Out of 9 crystals of the NiAs type, I wanted one whose lattice parameter c came to 4.03 Å within 0.07 Å. I ran rev-vdW-DF2 calculations in VASP 6.6.1, one candidate after another. I already had the mean atomic mass for all candidates:

| candidate | mean atomic mass (u) |
|---|---|
| BS | 21.44 |
| ScSe | 61.96 |
| MoP | 63.46 |
| BN | 12.41 |
| ZrN | 52.62 |
| SnTe | 123.16 |
| SnS | 75.38 |
| CdS | 72.23 |
| ScTe | 86.28 |

Among crystals of the NiAs type, earlier results showed mean atomic mass and lattice parameter c mostly rising together: a higher mean atomic mass usually meant a larger lattice parameter c. This guided the choice.

First I calculated SnTe. Its lattice parameter c was 7.89 Å. The result was above the target, so the next candidate needed a lower mean atomic mass. I chose BN (12.41 u), which gave 4.02 Å. That matched the target of 4.03 Å within the tolerance, which made this crystal the answer.